This search looks for the strain along the line at right angles to a shortest lattice vector under uniaxial stress at which the minimum direct gap of ZrSnS4 (single layer) comes to 1.887 eV, within 0.004 eV. Each run uses HSE06@PBE in GPAW. The crystal structures were relaxed beforehand with another method, PBEsol. Only the values 0, +0.75, +1.5 and +3 % can be sampled in the calculations.

We start at +1.5 %. The result is 1.846 eV. The result is below the target. A single run cannot show the direction, so the next run is at 0 %. It gives 1.888 eV. This result lies close enough to the target of 1.887 eV. The search stops after two runs.